The target is an ionisation energy of 1.8 eV, within 0.2 eV. The candidates are 12 films that contain oxygen. One candidate at a time is calculated with PBE in the unnamed code. Each candidate has a band gap from earlier calculations. These values are collected in the table.

| candidate | crystal structure | film | band gap (eV) |
|---|---|---|---|
| PbSeO3(001) | P2_1/m | 19.2 Å | 3.1 |
| TaVO5(010) | P2_1/m | 7.5 Å | 1.7 |
| V2Cd2O7(110) | C2/m | 16.6 Å | 2.6 |
| CaSb2O6(11-20) | P-31m | 8.0 Å | 1.7 |
| KSbO3(11-20) | R-3 | 8.2 Å | 2.2 |
| Cd2SiO4(010) | Pbam | 9.7 Å | 0.6 |
| TiZnO3(010) | Pna2_1 | 5.1 Å | 3.0 |
| Ba2PdO3(100) | Immm | 3.9 Å | 0.5 |
| BaAu2PbO4(010) | C2/m | 3.8 Å | 0.5 |
| AlBiO3(11-20) | R3c | 8.1 Å | 2.9 |
| TaNO(010) | P2_1/c | 10.1 Å | 0.7 |
| SrMoO4(001) | I4_1/a | 9.1 Å | 3.7 |

The choice of candidate follows a rule for films that contain oxygen. In earlier results, a larger band gap mostly came with a higher ionisation energy. The first candidate is TaNO(010). Its ionisation energy comes out as 3.2 eV. The target is lower. Hence Ba2PdO3(100) is tried, whose band gap is smaller at 0.5 eV. Its value is 1.7 eV. The crystal matches the target within the tolerance. No further candidates are needed.